Goal for Ba2HfTiO6 (Amm2): find the biaxial strain in the (100) plane that gives a volume per atom of 14.53 Å³, to within 0.05 Å³. Runs are done in UPET at the PET-OMat-S level. Calculations are limited to -2.4, -1.2, 0, +1.2 and +2.4 %.

Beginning with 0 %, the value comes out at 14.27 Å³. Current value too low. As stretching a crystal usually gives it more volume, +1.2 % is the setting to try now. It gives 14.50 Å³. This meets the target of 14.53 Å³. Search ends.